The target is an electronic permittivity of 7.81, with a tolerance of 0.20, and the candidates are 14 crystals of space group P31m. Their electronic permittivity is calculated one by one with PBEsol in VASP 6.6.1. For each candidate, the band gap is already known from earlier calculations. These values are listed below.

```
candidate	band gap (eV)
Mg3SiGe2P3N3	1.42
Mg3Zn2CdSe6	1.49
K3As5O9	2.93
Al5GaN6	3.72
Mg5ZnO6	2.91
Mg3Si2GeP3N3	1.57
Al5InP6	1.75
Mg6TeSe5	2.40
Al2Ga3InN6	2.09
Mg6Te5Se	2.27
Rb3As5O9	2.96
Al2GaAg3S6	1.33
Cs3As5O9	3.05
Mg5ZnS6	3.10
```

Earlier results suggest a useful rule for crystals of space group P31m: where the band gap is larger, the electronic permittivity is mostly lower. The search followed this rule in choosing candidates. The first calculation is made for Mg5ZnO6 and gives 3.21. As this is below the target, the next candidate is Al2GaAg3S6, whose band gap of 1.33 eV is smaller. Its calculation yields 8.86. A linear estimate from the two most recent results places the target near a band gap of 1.62 eV. Among the crystals left, Mg3Si2GeP3N3, with 1.57 eV, is closest and yields 7.48. By a linear estimate from the last two runs, the target lies at a band gap of about 1.51 eV. The calculation for the nearest remaining candidate, Mg3Zn2CdSe6 with 1.49 eV, gives 6.01. For Mg3Zn2CdSe6, the value moved away from the target rather than towards it. The band gap therefore does not determine the outcome on its own, and the search goes on. With the result too low, Mg3SiGe2P3N3 is chosen next for its smaller band gap of 1.42 eV. It gives 7.82. This crystal therefore meets the target of 7.81, and no further candidates need to be examined.